Let me now determine at which share of Na replaced by Li the band gap of NaI (rock salt) equals 3.71 eV to within 0.04 eV. I calculate it with PBEsol, running VASP 6.6.1. My calculations are limited to the following settings: 0, 25, 75 and 100 %.

My first calculation is at 75 %. It gives 4.04 eV.

So far the result is too high, but one point alone does not show the direction. At 25 % I obtain 3.69 eV. That is within the tolerance, so I stop here.